Dependence of the mean nearest-neighbour distance of LaScO3 (Pnma) on biaxial strain in the (001) plane

At which biaxial strain in the (001) plane does the mean nearest-neighbour distance of LaScO3 (Pnma) come to 2.1626 Å, within 0.0010 Å? The question is addressed by calculations with MACE-MPA-0, carried out in MACE 0.3.16. Calculations are available only at -2.4, -1.2, 0, +1.2 and +2.4 %, so the question can be answered only for these settings.

For the first run, at 0 %, the value obtained is 2.1693 Å. As the result is too high and stretching a crystal usually moves its atoms apart, the search moves to -2.4 %. That run gives 2.1521 Å. The last two runs, joined by a straight line, point to roughly -0.9 %. Since -1.2 % is the nearest setting available, it is calculated next and gives 2.1621 Å. With this value inside the tolerance, no further runs are needed.

In order of execution, the runs are summarized in the table below.

| strain (%) | mean nearest-neighbour distance (Å) |
|---|---|
| 0 | 2.1693 |
| -2.4 | 2.1521 |
| -1.2 | 2.1621 |